H4CN2O (P-42_1m) and pressure: a step-by-step search for a wanted minimum direct gap

In this example we want to find the pressure at which the minimum direct gap of H4CN2O (P-42_1m) comes to 7.706 eV, within 0.010 eV. We answer this with calculations using HISS in the unnamed plane-wave code. For these calculations we started from crystal structures that had been relaxed with HSE06+D3. Only 0, 2, 4 and 6 GPa are available as settings for the runs, and any answer must be chosen from among them.

At 0 GPa, the starting point of the search, the result is 7.485 eV.
Since the first run sat at the edge of the available settings and its value was too low, all remaining candidates lie on one side. Of these, 2 GPa comes next, and it gives 7.631 eV.
Since the direction was right but the distance too small, the next run is at 4 GPa, which yields 7.712 eV.
This is close enough to 7.706 eV to count as a match, so no further runs are needed. In total we made three runs.